The biaxial strain in the (0001) plane giving GaIn3Se3S (P3m1) an in-plane stress of -0.7 GPa (within 0.1 GPa) is sought. Each run uses SevenNet-l3i5+D3(BJ) in SevenNet. Runs are available only at -1.5, -0.75, +0.75 and +1.5 %.

First run at -1.5 % gives -1.4 GPa. The result is too low, and more stretching needs more tensile stress. That points to +0.75 %, which was run next and gives 0.7 GPa. Estimate by straight line: -0.75 %. Next run at -0.75 %: -0.7 GPa. The result is close enough to -0.7 GPa. Search ends.